Mean nearest-neighbour distance of ZnS (P6_3mc) as a function of thickness of a film with (10-10) faces

At what thickness of a film with (10-10) faces does ZnS (P6_3mc) have a mean nearest-neighbour distance of 2.31 Å, within 0.01 Å? Calculations with PBE in the unnamed code answer this. Calculations are available only at the following settings: 6.7, 10, 13.3 and 16.7 Å.

At 10 Å, the starting point, the result is 2.28 Å. Too low, and with only one point the trend is unknown. A run at 16.7 Å gives 2.31 Å. Here the result is close enough to 2.31 Å to fall within the tolerance, which ends the search.